From a set of 8 crystals of space group P3m1 that contain nitrogen, a crystal with an estimated Vickers hardness of 12 GPa, within 1 GPa, is to be found. For this, MACE-MPA-0+D3(BJ) calculations in MACE are carried out on one candidate after another.

The volume per atom of each candidate is known from earlier calculations and is listed below.

| candidate | volume per atom (Å³) |
|---|---|
| AlGaPN | 15.3 |
| Al5GaN6 | 10.6 |
| AlBN2 | 8.1 |
| GaIn5N6 | 15.1 |
| Ga6As5N | 21.0 |
| GaAlN2 | 11.0 |
| InAlN2 | 12.9 |
| Al2PN | 14.8 |

Among crystals of space group P3m1 that contain nitrogen, earlier results indicate that a larger volume per atom mostly goes with a lower estimated Vickers hardness. The search uses this as a guide.

The first calculation concerns Al2PN. Its estimated Vickers hardness comes out at 7 GPa. As the value is too low, a candidate with a smaller volume per atom is selected, namely GaAlN2, with 11.0 Å³. Its result is 16 GPa. From the last two results, a straight line gives a volume per atom of about 12.7 Å³ as the estimate for the target. The candidate closest to it among those remaining is InAlN2 (12.9 Å³), for which the calculation gives 11 GPa. The target is met by InAlN2, with 11 GPa, after three runs.